### Dependence of the minimum direct gap of GaInCu2Te4 (I-4) on strain along [001] under uniaxial stress

The aim was to find the strain along [001] under uniaxial stress that brings the minimum direct gap of GaInCu2Te4 (I-4) to 1.64 eV, within 0.01 eV. The calculations used PBE0 in VASP 6.6.1. The calculations used structures that had previously been relaxed with PBEsol. The calculations are limited to -1.5, 0, +1.5 and +3 %.

The first run, at -1.5 %, gave 1.80 eV. The search began at an extreme setting. That run gave a value above the target. All remaining candidates therefore lie on one side. The next run, at +1.5 %, gives 1.71 eV. The last two runs define a straight line that meets the target at roughly +3.8 %. The nearest setting we could use was +3 %, and it gave 1.64 eV. This meets the tolerance. In total, the search required three runs.

All runs are collected in the following table in chronological order.

| strain (%) | minimum direct gap (eV) |
|---|---|
| -1.5 | 1.80 |
| 1.5 | 1.71 |
| 3 | 1.64 |